We search 12 crystals of space group R-3m for one with a band gap of 4.3 eV, within 0.1 eV, and calculate each candidate in turn with HSEsol in VASP. We take the structures from an earlier relaxation with PBEsol.

For each candidate we already know the mean atomic mass, as listed below.

| candidate | mean atomic mass (u) |
|---|---|
| Pb2TeS | 144 |
| RbLaSe2 | 96 |
| Sc3In2N5 | 43 |
| CdPb3S4 | 108 |
| KYTe2 | 96 |
| Hg | 201 |
| NaInS2 | 50 |
| TiSn3S8 | 55 |
| Zn2Al3GaO8 | 29 |
| GaCuO2 | 41 |
| NaYbS2 | 65 |
| MgZnO2 | 30 |

Earlier results for crystals of space group R-3m suggest a rule of thumb. If the mean atomic mass is higher, the band gap is mostly smaller, and this steers the search.

We start with CdPb3S4, which gives 1.0 eV.

This is too low, so we move to a crystal with a lower mean atomic mass: Zn2Al3GaO8, with 29 u. It gives 5.4 eV.

A straight line through the last two results puts the target at a mean atomic mass of about 49 u. Of the crystals left, NaInS2 comes nearest, with 50 u. It gives 2.7 eV.

From the last two points, a straight line gave about 38 u for the mean atomic mass at the target. GaCuO2, with 41 u, was nearest among those left and gave 2.4 eV.

GaCuO2 moves the result away from the target, which shows the limits of the mean atomic mass as a guide. We need a higher result, so we take MgZnO2, with a lower mean atomic mass of 30 u. The calculation gives 4.3 eV.

This crystal meets the target of 4.3 eV, so the search ends after five runs.